# Among crystals of space group R3 that contain selenium, a crystal with the wanted band gap

One candidate at a time, PBE calculations in CP2K give the band gap of 12 crystals of space group R3 that contain selenium, with the aim of reaching 1.29 eV within 0.07 eV. The following table lists the volume per atom of each candidate, taken from earlier calculations.

| candidate | volume per atom (Å³) |
|---|---|
| K6NbAsSe8 | 33.47 |
| K6NbVSe8 | 33.34 |
| Al3GaSe6 | 21.54 |
| K6NbSbSe8 | 34.04 |
| ScAlGaInSe6 | 23.76 |
| Pd4Se3S5 | 18.95 |
| AlGa2InSe6 | 23.25 |
| LuAlGa2Se6 | 23.69 |
| ScAlGa2Se6 | 22.83 |
| K6TaNbSe8 | 34.01 |
| K6NbPSe8 | 33.17 |
| AlGaIn2Se6 | 24.40 |

Since earlier results for crystals of space group R3 that contain selenium show a larger volume per atom mostly going with a larger band gap, the volume per atom is used to guide the choice. The first result is that of LuAlGa2Se6: 0.17 eV. The result lies below the target. The next candidate therefore has a larger volume per atom: K6NbVSe8, at 33.34 Å³, which gives 1.29 eV. This is the crystal sought, since its result meets the target of 1.29 eV.